Here we look for a crystal among 9 crystals that contain oxygen with a band gap of 3.525 eV, within 0.100 eV, calculating the band gap with PBE0@PBE in GPAW candidate by candidate. The crystal structures were relaxed with PBEsol before these calculations. Below is the mean atomic mass of each candidate, known beforehand.

| candidate | structure | mean atomic mass (u) |
|---|---|---|
| Na4SnO3 | Cc | 32.3 |
| Al2O3 | C2/m | 20.4 |
| Zr2HfPb3O9 | Cmmm | 75.1 |
| SiGe3O8 | C2 | 31.2 |
| Ba2AlSbO6 | Fm-3m | 51.9 |
| LiClO4 | P4_2/nmc | 17.7 |
| AgNO3 | R3c | 34.0 |
| Sn2OF2 | P4_2/nmc | 58.3 |
| KAgO2 | Cmcm | 44.7 |

The choice here is guided by earlier results for crystals that contain oxygen, where a higher mean atomic mass has mostly come with a smaller band gap.

The search starts with Ba2AlSbO6, which gives 4.009 eV.

To bring the value down, a crystal with a higher mean atomic mass is needed. Sn2OF2, with a mean atomic mass of 58.3 u, gives 3.477 eV.

That matches 3.525 eV within the tolerance, so this crystal is the one sought, found after two runs.